The search concerns 13 crystals that contain strontium, of which one with a formation energy of −3.13 eV/atom (within 0.10 eV/atom) is wanted. Each formation energy is calculated separately with r2SCAN in VASP.

Earlier calculations give the following values of the volume per atom for the candidates.

```
candidate	volume per atom (Å³)
SrNb2C2 (P2/m)	17.6
SrCl2 (fluorite)	28.5
SrZrTi2O6 (P4/mmm)	11.6
Sr4Cu4Se2SOF4 (I4mm)	16.8
Sr2Ti2As2OF2 (I4/mmm)	17.7
SrH2 (Pnma)	14.9
SrMg2Pb (P4/mmm)	30.4
SrMnO3 (P6_3/mmc)	12.4
NaSrIn2 (Heusler)	29.8
SrCaO2 (P4/nmm)	15.7
Sr2TaInO6 (C2/m)	13.5
SrAl2B2S7 (R32)	26.8
SrS2 (I4/mmm)	26.7
```

The choice is guided by earlier results for crystals that contain strontium, in which those with a larger volume per atom mostly have a higher formation energy.

1. SrAl2B2S7 is calculated first and yields −1.06 eV/atom.
2. This is too high, so a crystal with a smaller volume per atom is taken next: SrH2, with 14.9 Å³. It gives −0.66 eV/atom.
3. Against the rule of thumb, the result for SrH2 lies further from the target, so other factors besides the volume per atom must play a role. The search continues. As the value is too high, SrZrTi2O6 is calculated next, its volume per atom being smaller at 11.6 Å³. The result is −3.09 eV/atom.

With this result, the search is concluded. This crystal meets the target.